One at a time, 8 crystals of space group R-3m that contain oxygen are examined with PBE in SIESTA to find a crystal whose Fermi velocity comes to 1.193 ×10⁵ m/s, within 0.200 ×10⁵ m/s.

Earlier calculations provide the mean nearest-neighbour distance of each candidate, as listed below.

| candidate | mean nearest-neighbour distance (Å) |
|---|---|
| LiTiO2 | 2.083 |
| MgCuO2 | 2.132 |
| In2CO | 2.395 |
| Hf2CO | 2.284 |
| Fe2SO | 2.246 |
| Ti2CO | 2.135 |
| ZnCoO2 | 2.141 |
| Zr2CO | 2.309 |

Earlier results for crystals of space group R-3m that contain oxygen show that those with a larger mean nearest-neighbour distance mostly also have a higher Fermi velocity, and this guides the choice among the candidates. The search starts with Fe2SO, which gives 1.414 ×10⁵ m/s. Too high, then. Moving to a smaller mean nearest-neighbour distance leads to ZnCoO2 (2.141 Å), for which the calculation returns 1.250 ×10⁵ m/s. With this value close to 1.193 ×10⁵ m/s, the search has found its crystal after two runs.